The target is a formation energy of -0.50 eV/atom with a tolerance of 0.03 eV/atom, among 13 crystals that contain gallium. Calculations use PET-OMAD-S in UPET 0.3.1, one candidate at a time.

Known values of mean atomic mass for all candidates:

\begin{tabular}{lrr}
\hline
candidate & structure & mean atomic mass (u) \\
\hline
GaIn4BAs6 & Cm & 82.45 \\
AlGa3Bi2As2 & Cmm2 & 100.49 \\
Ga2InP3 & I-4m2 & 57.86 \\
La6GaIn8Ge & I4/m & 118.40 \\
Sr6GaN5 & P6\_3/mcm & 55.46 \\
Cs2GaTlCl6 & P4/mmm & 75.26 \\
Al4GaIn2N7 & Imm2 & 36.10 \\
AlGaBi2 & P4/mmm & 128.67 \\
Li2Ga & Cmcm & 27.87 \\
GaS & I4/mcm & 50.89 \\
AlGa2N3 & Cmc2\_1 & 34.74 \\
Al3GaSbAs3 & Cm & 62.15 \\
Al2GaInTe4 & I222 & 93.61 \\
\hline
\end{tabular}

Among crystals that contain gallium, a higher mean atomic mass has mostly gone with a higher formation energy in earlier results, and the search uses this.

We begin with Al3GaSbAs3. Its formation energy comes out as -0.32 eV/atom. The value is too high. Moving to a lower mean atomic mass, we take GaS, whose mean atomic mass is 50.89 u, and obtain -0.50 eV/atom. With this result, the crystal fits the target of -0.50 eV/atom, and no further candidates are needed. The search took two runs.